### Finding the biaxial strain in the (11-20) plane that gives In2O3 (R-3c) its wanted mean nearest-neighbour distance

This search targets a mean nearest-neighbour distance of 2.124 Å, within 0.001 Å, for In2O3 (R-3c). The variable is the biaxial strain in the (11-20) plane, and LDA calculations in CP2K 2026.2 supply each value. Runs are available at -1.5, -0.75, 0, +0.75 and +1.5 % and at no other settings.

At 0 %, the first calculation yields 2.121 Å. The value so far is too low. Since stretching a crystal usually moves its atoms apart, the search moves to +0.75 %, which gives 2.122 Å.

A straight line through the last two runs reaches the target at about +2.25 %. The nearest available setting is +1.5 %, and it gives 2.124 Å. This is within the tolerance of the target value, so the search ends.

The table below lists every run described above, in the order in which it was made.

```
strain (%)  mean nearest-neighbour distance (Å)
0                                         2.121
0.75                                      2.122
1.5                                       2.124
```